For ScNiSb (half-Heusler), the biaxial strain in the (001) plane is adjusted until the volume per atom comes to 18.712 Å³, within 0.030 Å³. The volume per atom is calculated with PBEsol in VASP 6.6.1. Runs are available only at 0, +0.75, +1.5 and +2.25 %.

At 0 %, the first run gives 18.324 Å³. So far the result is too low. Because stretching a crystal usually gives it more volume, the search moved to +1.5 %. That run gave 18.720 Å³.

The search finished after two runs. The last result is within the tolerance. The runs, interpolated, reach exactly 18.712 Å³ at about +1.470 %.